# Search over biaxial strain in the (0001) plane for a target strain normal to the plane in HfSiC2 (R3m)

At which biaxial strain in the (0001) plane does the strain normal to the plane of HfSiC2 (R3m) come to 0.841 %, within 0.200 %? This is determined by calculations with MACE-MPA-0 in MACE 0.3.16. Only -2.4, -1.2, +1.2 and +2.4 % are available as settings for the runs.

Run 1 at +1.2 %: −0.832 %. Status: the value is too low. It is known that a crystal that is stretched in a plane usually gets thinner across it. Setting −2.4 % lies on the side this indicates, and its result is 1.897 %. Fitting a straight line to the last two results puts the target near −1.0 %. A run at −1.2 %, the nearest available setting, yields 0.911 %. The search ends here, since the result is close enough to the target. Total: three runs.

Below is the complete list of runs, in the order in which they were performed.

| strain (%) | normal strain (%) |
|---|---|
| 1.2 | −0.832 |
| −2.4 | 1.897 |
| −1.2 | 0.911 |